We want to find the pressure at which CoNi4Si10 (R-3m) has a density of 4.94 g/cm³, give or take 0.01 g/cm³. To find it, we run PBE calculations in SIESTA. The available settings are limited to 0, 3, 6 and 9 GPa.

Our first try is at 0 GPa, which gives 4.76 g/cm³. Our current value is too low, and pressure raises the density. The search therefore moves to 6 GPa, which gives 4.94 g/cm³. That is within the tolerance, so the search ends here.